# Identifying a crystal with a prescribed change in volume per atom among gallium-doped crystals that contain nitrogen

The aim is to identify which of 12 gallium-doped crystals that contain nitrogen has a change in volume per atom of 2.20 %, to within 0.20 %. The change in volume per atom is calculated with PBEsol in VASP 6.6.1, one candidate at a time. Values of the distance to the site's neighbours, obtained in earlier calculations, are available for all candidates and are given below.

```
candidate    crystal structure                      defect  mean distance to neighbours (Å)
Ge3N4                    I-43d  Ga-doped, cell of 28 atoms                            1.907
SiGeN2O                     Cm  Ga-doped, cell of 30 atoms                            1.870
Si4GeSnN8                   Pm  Ga-doped, cell of 28 atoms                            1.867
V3Al3N8                     R3  Ga-doped, cell of 28 atoms                            1.924
In6As5N                   P31m  Ga-doped, cell of 36 atoms                            1.969
MgSiN2                  Pna2_1  Ga-doped, cell of 32 atoms                            1.915
Mg2SiGeN4                 P2_1  Ga-doped, cell of 32 atoms                            1.922
Si2GeN4                  I-42d  Ga-doped, cell of 28 atoms                            1.900
Si2Ge3SnN8                  Pm  Ga-doped, cell of 28 atoms                            1.921
ZnN2O6                    Pa-3  Ga-doped, cell of 36 atoms                            2.002
Sc3Ta3Al2N2               Amm2  Ga-doped, cell of 30 atoms                            2.942
Al2In4PN5                   Cm  Ga-doped, cell of 24 atoms                            2.017
```

Among gallium-doped crystals that contain nitrogen, a larger distance to the site's neighbours has generally been found to accompany a smaller change in volume per atom in earlier results. The selection of candidates is guided accordingly.

The search begins with Ga-doped Ge3N4, for which the calculation gives 0.84 %.

To raise the result, a candidate with a smaller distance to the site's neighbours is selected, namely Ga-doped Si4GeSnN8 (1.867 Å). It yields 2.27 %.

With this result, the crystal sought has been found, the target of 2.20 % having been met after two runs.